Runs with PBEsol in VASP are used to locate the strain along [001] under uniaxial stress at which the transverse strain of BeSiN2 (I-42d) equals -0.340 %, within 0.050 %. The calculations can be done at -1.6, -0.8, +0.8 and +1.6 % and at no other settings.

Run 1, at +0.8 %, gives -0.242 %. Value too high at this point. Because a crystal that is stretched in one direction usually shrinks across it, the correction points toward +1.6 %. Run at +1.6 %: -0.476 %. The target -0.340 % falls between the results of the neighbouring settings +0.8 % and +1.6 %. Neither is within tolerance. Best available: +0.8 %, -0.242 %. By linear interpolation the target would be reached near +1.14 %.